## Adjusting pressure to reach a target minimum direct gap for MgSnO2 (P4mm)

PBE+D3(BJ) calculations in VASP are used to find the pressure at which MgSnO2 (P4mm) has a minimum direct gap of 1.814 eV, to within 0.020 eV. Runs are limited to 0, 2, 4 and 6 GPa.

The first run, at 2 GPa, gives 1.703 eV. Below target. To find the direction, a second run at 4 GPa: 1.599 eV. The last two points put the target near -0.1 GPa on a straight line. Run at 0 GPa, the nearest available, gives 1.825 eV. That is near enough to 1.814 eV, so the search ends after three runs.